We set out to find which biaxial strain in the (100) plane gives HfPtS4 (P2/m) a maximum zone-centre phonon frequency without LO shift of 343 cm⁻¹, within 1 cm⁻¹, by calculating with PBE+D3(BJ) in VASP 6.6.1. Any answer has to come from a short list, since runs are available at -1, 0, +1 and +2 % and nowhere in between.

The opening run is made at 0 % and returns 347 cm⁻¹. The result lies above the target. To learn which way to move, we need a second point, so the next run is at +2 %. It comes out at 339 cm⁻¹. The linear estimate from the two latest runs is about +1.0 %. Running at +1 %, the nearest possible setting, gives 343 cm⁻¹. Close enough to the target of 343 cm⁻¹, that result ends the search.

The table that follows brings together every run mentioned so far, in the order in which it was made.

```json
[
  {"strain (%)": 0, "max. phonon at Γ, no LO shift (cm⁻¹)": 347},
  {"strain (%)": 2, "max. phonon at Γ, no LO shift (cm⁻¹)": 339},
  {"strain (%)": 1, "max. phonon at Γ, no LO shift (cm⁻¹)": 343}
]
```